The mean nearest-neighbour distance of ZnCdTe2 (P-4m2) as a function of biaxial strain in the (110) plane, with a search for a target value

Using PBEsol in the unnamed code, I searched for the biaxial strain in the (110) plane that gives ZnCdTe2 (P-4m2) a mean nearest-neighbour distance of 2.7001 Å, within 0.0020 Å. Runs were possible only at -2.4, -1.2, 0, +1.2 and +2.4 %, so the answer is limited to these settings.

At 0 %, the first result is 2.6835 Å.

The last result was too low. Since stretching a crystal usually moves its atoms apart, the target lies toward +2.4 %, and that run gave 2.6994 Å.

This meets the target: at +2.4 % the value is 2.6994 Å, after two runs.